The question was which of these 13 crystals that contain gallium has a volume per atom of 13.929 Å³, give or take 0.600 Å³. I ran the candidates one by one with MACE-MPA-0 in MACE 0.3.16. These are the known mean atomic masses of the candidates:

| candidate | structure | mean atomic mass (u) |
|---|---|---|
| AlGaIn2As2P2 | Pm | 67.3 |
| ScGa3N4 | P-6m2 | 38.8 |
| AlGaHg2O4 | P-3m1 | 70.2 |
| AlGa2AsP2 | P3m1 | 50.5 |
| YGa2N3 | Immm | 45.1 |
| ZnAl3GaCdO8 | R3m | 32.6 |
| Sc2AlGaN4 | P4/mmm | 30.3 |
| GaAuS2 | C2/m | 82.7 |
| Ga4AsPN2 | P3m1 | 51.6 |
| Cr4GaCuS8 | F-43m | 42.7 |
| MgScGa | half-Heusler | 46.3 |
| LiGaO2 | P6_3/mmc | 27.2 |
| Ga5Sb3As2 | R3m | 86.4 |

I chose by mean atomic mass. In earlier results for crystals that contain gallium, crystals with a higher mean atomic mass mostly have a larger volume per atom. The first run was for AlGaIn2As2P2. It gave a volume per atom of 25.031 Å³. The value was too high, so the next candidate needed a lower mean atomic mass. ZnAl3GaCdO8 has 32.6 u. Its result was 10.549 Å³. A straight line through the last two results puts the target at a mean atomic mass of about 40.7 u. Of those left, ScGa3N4 comes nearest, at 38.8 u. It gave 11.745 Å³. The last two results, on a straight line, call for a mean atomic mass near 50.1 u. Among the remaining crystals, AlGa2AsP2 is closest with 50.5 u. Its result was 21.692 Å³. From the last two results, a linear estimate suggests a mean atomic mass of about 41.4 u. So I ran Cr4GaCuS8, whose mean atomic mass of 42.7 u is closest. That gave 17.818 Å³. The search came up empty after five runs. For a target of 13.929 Å³, the results and the search rule say the mean atomic mass should lie between 38.8 u and 42.7 u. No untried candidate does. ScGa3N4 was the closest, at 11.745 Å³.